Target: a density of 10.417 g/cm³ for W3Si4Ge2 (Cm), within 0.020 g/cm³, set by biaxial strain in the (100) plane. Runs use r2SCAN in VASP. Calculations are available only at 0, +0.75, +1.5 and +2.25 %.

The search begins at 0 %, giving 10.688 g/cm³.

So far the value is too high, and stretching a crystal usually lowers its density. This points to +0.75 %, which gives 10.555 g/cm³.

By a straight line through the last two results, the target lies at about +1.53 %. Run at the nearest setting, +1.5 %: 10.424 g/cm³.

The result is within the tolerance, so the search stops here, after three runs.